We search 10 crystals that contain strontium for a density of 6.8 g/cm³, within 0.1 g/cm³, calculating one candidate at a time with MACE-MPA-0 in MACE 0.3.16. We already know the mean atomic mass of every candidate, so we list it here:

| candidate | structure | mean atomic mass (u) |
|---|---|---|
| K3Sr | Cu3Au type | 51.23 |
| BaSrHfSnO6 | Pmmm | 61.81 |
| SrTaO3 | cubic perovskite | 63.31 |
| Sr2ZrSnO6 | Amm2 | 48.12 |
| SrCaTi2O6 | R3 | 31.94 |
| Sr2CaRuO6 | I4/m | 41.24 |
| Sr2NiIrO6 | I4/m | 52.21 |
| Sr5Se4O | I4/mmm | 77.00 |
| SrRu2As2 | I4/mmm | 87.92 |
| Sr3HfNb2O9 | Cmmm | 51.41 |

Among crystals that contain strontium, a higher mean atomic mass mostly goes with a higher density, judging by earlier results. That guides our choice here.

1. Our first calculation, for BaSrHfSnO6, gives a density of 7.1 g/cm³.
2. The result is above the target, so we go for a lower mean atomic mass. With Sr2NiIrO6, at 52.21 u, we get 6.8 g/cm³.

That is the one we want, so we stop the search after two runs.